## Candidates for a given formation energy among crystals of space group Immm

Among 9 crystals of space group Immm, a crystal with a formation energy of −0.760 eV/atom, within 0.100 eV/atom, is sought. Candidates are calculated one after the other with PBE+D3(BJ) in GPAW. The mean atomic mass of each candidate is already known and is listed below.

| candidate | mean atomic mass (u) |
|---|---|
| RhP4 | 45.4 |
| NbCl5 | 45.0 |
| CoP4 | 36.6 |
| Na2LiF3 | 18.3 |
| RuCl2O | 47.0 |
| CuSbSe2 | 85.8 |
| BiSbCl8 | 61.4 |
| NaLi2F3 | 15.6 |
| IrP4 | 63.2 |

For crystals of space group Immm, it is known from earlier results that a higher mean atomic mass mostly goes with a higher formation energy. Candidates are chosen with this in mind.

A first calculation was made for CuSbSe2, giving 0.099 eV/atom. Since the result was too high, IrP4 was chosen next for its lower mean atomic mass of 63.2 u. A value of 0.043 eV/atom was obtained. The last result lies above the target, which points to a crystal with a lower mean atomic mass. RuCl2O, at 47.0 u, produces −0.831 eV/atom. For RuCl2O, a value of −0.831 eV/atom was found, which meets the target of −0.760 eV/atom. The search took three runs.